### The biaxial strain in its plane at which TaMoS4 (single layer) reaches a given work function

At what biaxial strain in its plane does the work function of TaMoS4 (single layer) come to 6.103 eV, within 0.005 eV? This is answered by calculations with WC, carried out in PySCF. Structural relaxation was done beforehand with PBEsol, and the values here were calculated on those structures. Calculations exist at -1.6, -0.8, 0, +0.8 and +1.6 %. Settings in between were not run.

The first setting tried is −1.6 %, and the result is 6.005 eV. The first run used a setting at one end of the available range, and its value came out too low. Only settings on one side of it remain, so the next run uses −0.8 %. It gives 6.029 eV. A straight line through the last two runs reaches the target at about +1.67 %. The nearest available setting is +1.6 %, which gives 6.104 eV. This meets the target of 6.103 eV within the tolerance. The search took three runs in total.